## Screening crystals of space group I4mm for a target density

To find which of 10 crystals of space group I4mm reaches a density of 8.7 g/cm³, to within 0.2 g/cm³, the candidates go through PET-OMat-S calculations in UPET one at a time.

The mean atomic mass of every candidate is already known and listed below.

| candidate | mean atomic mass (u) |
|---|---|
| AlFeMo | 59.6 |
| Ta4Se3SN4 | 87.4 |
| SnPb4Se2S3 | 120.2 |
| HfTiNbN3 | 60.2 |
| VAlMo | 58.0 |
| TiVHg | 99.8 |
| Pt6SbAs | 170.9 |
| BaNi2GeSn | 89.2 |
| Al6CoCuMo | 42.3 |
| Cu2Au2SnSb | 126.9 |

Earlier results for crystals of space group I4mm show that those with a higher mean atomic mass mostly have a higher density. This guides the choice of the next candidate.

Calculated first, Al6CoCuMo yields a density of 4.2 g/cm³.

The result lies below the target. We move to a crystal with a higher mean atomic mass, TiVHg (99.8 u), and get 9.6 g/cm³.

A straight line through the last two results puts the target at a mean atomic mass of about 90.2 u. Of the crystals left, BaNi2GeSn comes nearest, at 89.2 u, and gives 6.7 g/cm³.

With a target of 8.7 g/cm³, the search comes up empty. Judging by the results and the rule that shaped the search, a suitable crystal would need a mean atomic mass between 89.2 u and 99.8 u. Among the candidates not yet tried, none lies in that band. The nearest result remains that of TiVHg, at 9.6 g/cm³.